**Searching among crystals that contain gallium for a target band gap**

The search covers 12 crystals that contain gallium, looking for a band gap of 1.23 eV within 0.06 eV. I calculated the band gap for one candidate at a time, with r2SCAN+D3(BJ) in VASP. From earlier calculations, the formation energy of each candidate is already known:

```
candidate,formation energy (eV/atom)
ZnGa2SiO6 (P-6m2),-2.02
GaAgO2 (R-3m),-1.47
AlGa2In5Te3Se5 (Pm),-0.55
GaIn3TeSe3 (Pm),-0.58
Ga2Ag2TeSe3 (P3m1),-0.06
AlGa2In3Se3S3 (Cm),-0.72
GaInS2 (C2/m),-0.76
Ga2B2PN3 (P3m1),-0.15
AlGa2Tl3Se3S3 (Cm),-0.50
Ga3InSe3S (P3m1),-0.67
Ga3In5Se5S3 (Pm),-0.68
GaB7N8 (Imm2),-1.00
```

Among crystals that contain gallium, a higher formation energy has mostly gone with a smaller band gap in earlier results. I used that to guide the choice.

The search begins with Ga3In5Se5S3. Its band gap is 1.09 eV. The result is below the target. I therefore moved to a crystal with a lower formation energy, namely GaInS2 (-0.76 eV/atom), which gives 1.58 eV. This is more than the target, which points toward a higher formation energy. AlGa2In3Se3S3, with -0.72 eV/atom, gives 1.27 eV. This crystal is the answer, since its result is within the tolerance of the target.